Finding the pressure that gives TiNb4N5 (C2/m) the wanted lattice parameter c

We want to find the pressure at which TiNb4N5 (C2/m) has a lattice parameter c of 7.452 Å, give or take 0.004 Å. To find it, we run PBEsol in VASP. The set of possible runs is limited to 0, 3, 6 and 12 GPa.

At 6 GPa, the first calculation comes out at 7.496 Å. The current value is too high. It is known that pressure usually shortens the lattice parameters. Following that, the next setting is 12 GPa, with a result of 7.454 Å. That is within the tolerance, so the search ends here, after two runs.